### Crystals of space group P-42m and the search for a wanted maximum zone-centre phonon frequency without LO shift

The task is to find, among 16 crystals of space group P-42m, a crystal with a maximum zone-centre phonon frequency without LO shift of 160 cm⁻¹ within 20 cm⁻¹. We use PBEsol in VASP and treat the candidates one by one.

For each candidate, the bulk modulus is already known from previous calculations. The table collects these values.

```
candidate,bulk modulus (GPa)
AlGaB2N4,267
AlGaIn2As4,63
AlGaIn2N4,162
AlGaIn2Sb4,46
Al2CdTe4,33
Al4SbAsN2,101
Y2ScGaN4,132
Y2ScAlN4,138
Cd4Te2SeS,48
AlGaB2P4,116
In4SbAsP2,56
ScAl2InN4,168
Cu2HgI4,23
AlGa2InAs4,66
Ag2HgI4,16
AlGa2BN4,226
```

Within crystals of space group P-42m, a crystal with a higher bulk modulus mostly also has a higher maximum zone-centre phonon frequency without LO shift, according to earlier results. The choice of the next candidate rests on this. A first calculation, for ScAl2InN4, returns 663 cm⁻¹. Since the result exceeds the target, the next candidate has a lower bulk modulus. We take Ag2HgI4 (16 GPa) and find 125 cm⁻¹. A straight line through the last two results puts the target at a bulk modulus of about 26 GPa. Among the remaining candidates, Cu2HgI4 comes nearest (23 GPa), and it gives 150 cm⁻¹. This crystal matches the target 160 cm⁻¹ and ends the search after three runs.